Given 17 films with (11-20) faces, we look for one whose ionisation energy equals 9.268 eV within 0.100 eV, calculating candidates one by one with PBEsol in SIESTA.

From earlier calculations, the candidates have the following band gap:

```
candidate,crystal structure,film,band gap (eV)
K2Be2AsP(11-20),P-6m2,7.6 Å,1.433
In5As2P3(11-20),R3m,6.3 Å,0.500
TlSbPBr(11-20),R3m,6.0 Å,0.809
ScInN2(11-20),R-3m,6.5 Å,0.402
Zn2PI(11-20),P3m1,6.0 Å,2.172
KYS2(11-20),R-3m,6.1 Å,1.650
Mg2GeSe3(11-20),P-3m1,7.9 Å,1.191
ZnCdSeS(11-20),P3m1,4.0 Å,2.885
CsNbF6(11-20),R-3,12.0 Å,5.319
CdHgS2(11-20),R3m,4.1 Å,1.914
Zn4Se3S(11-20),R3m,5.9 Å,2.276
Ga3SbAs2(11-20),P3m1,4.1 Å,1.427
AlGa4P5(11-20),R3m,7.7 Å,1.161
Ga2InSbAs2(11-20),P3m1,6.4 Å,0.302
NaScTeS(11-20),R3m,6.0 Å,0.907
In5As3N2(11-20),R3m,5.9 Å,0.333
Mg4InSb(11-20),R-3m,4.8 Å,0.490
```

In earlier results for films with (11-20) faces, crystals with a larger band gap mostly have a higher ionisation energy. This rule, which applies to films with (11-20) faces, directs the search.

The first run concerns ScInN2(11-20) and gives 4.164 eV.

The result falls short of the target. We therefore choose CsNbF6(11-20), whose band gap is larger (5.319 eV), and obtain 9.254 eV.

This is the required crystal. The search took two runs.